Pressure as a control on the lattice parameter a of BaSrFeBiO6 (F-43m)

I now ask what pressure brings the lattice parameter a of BaSrFeBiO6 (F-43m) to 8.32 Å, allowing a tolerance of 0.01 Å. To find out, I carried out a series of SevenNet-0 calculations in SevenNet 0.13.0. Calculations are available only at the following settings: 0, 2, 4, 6 and 8 GPa.

At 2 GPa, the starting point, the result is 8.27 Å. It is known that pressure usually shortens the lattice parameters. With the current value too low, this points me towards 0 GPa, where the result is 8.32 Å. This lies within the tolerance of the target, so I end the search here, after two runs.